Matching a desired elastic constant C12 within crystals that contain oxygen

This search goes through 13 crystals that contain oxygen to find an elastic constant C12 of 69.98 GPa within 5.00 GPa. The calculations use PBEsol in VASP, one candidate at a time.

The table below gives the volume per atom of each candidate. All values come from earlier calculations.

```
candidate,volume per atom (Å³)
KTaO2 (P6_3/mmc),12.4
Ca4Sb2O (I4/mmm),24.9
RuPbO3 (cubic perovskite),12.1
Be4Se3O (P-43m),13.9
PaBaO3 (cubic perovskite),17.5
NiO (zinc blende),10.6
CsAu3O2 (P-3m1),25.4
AgO (P4_2/mmc),14.3
AlGaHgO4 (R3m),11.4
Mg4SiSnO8 (F-43m),10.4
CsMo2BiO8 (P-3m1),21.8
KAgO (I4/mmm),21.6
BaSrHf2O6 (Fm-3m),14.1
```

We rely on a trend found in earlier results for crystals that contain oxygen. A larger volume per atom there mostly comes with a lower elastic constant C12. This trend informs which candidate to try.

For CsAu3O2, the first candidate, the elastic constant C12 is 15.41 GPa. Since the value is too low, PaBaO3 is taken next for its smaller volume per atom of 17.5 Å³. The result is 72.06 GPa. This crystal meets the target within the tolerance. The search is complete.